Which crystal, of 15 films with (11-20) faces, reaches an electron affinity of 2.9 eV, within 0.1 eV? Candidates are calculated singly with HSE06 in VASP. Before these calculations, each structure was relaxed with PBE.

Earlier calculations give the band gap of each candidate:

```
candidate,crystal structure,film,band gap (eV)
AlGa2N3(11-20),P3m1,4.8 Å,2.4
NaAgBrCl(11-20),R3m,8.3 Å,3.8
CsRbI2(11-20),–,"11 Å, Rb at the surface",4.4
SrMg2N2(11-20),P-3m1,3.6 Å,1.3
ZnAlInS4(11-20),R3m,4.0 Å,2.7
LiMgH3(11-20),R3c,7.4 Å,4.0
In2BiSb(11-20),R3m,4.8 Å,1.4
Al2BAs3(11-20),P3m1,7.7 Å,1.5
Na3I2Cl(11-20),P-3m1,8.8 Å,4.4
Cs2O(11-20),R-3m,4.3 Å,1.5
TiSiC2(11-20),P6_3mc,8.0 Å,1.7
GeTe(11-20),–,"13 Å, Ge at the surface",1.0
HgCdSe2(11-20),P3m1,8.8 Å,1.8
Li4BrCl3(11-20),R-3m,9.3 Å,5.7
Ga2In2AsPN2(11-20),–,"8 Å, P at the surface",1.2
```

Earlier results for films with (11-20) faces show that those with a larger band gap mostly have a smaller electron affinity. This guides the choice of candidate. Ga2In2AsPN2(11-20) comes first. Its electron affinity is 4.4 eV. Above the target. ZnAlInS4(11-20) has a larger band gap, 2.7 eV, and gives 3.9 eV. A straight line through the last two results puts the target at a band gap of about 5.7 eV. Li4BrCl3(11-20) comes nearest among those left, at 5.7 eV, and gives 1.5 eV. The last two results, joined by a straight line, reach the target at a band gap of about 4.0 eV. Of those left, LiMgH3(11-20) (4.0 eV) is closest. It gives 2.1 eV. Since the value is too low, NaAgBrCl(11-20) is tried next for its smaller band gap of 3.8 eV. It gives 2.9 eV. This is the crystal that was looked for, so the search ends.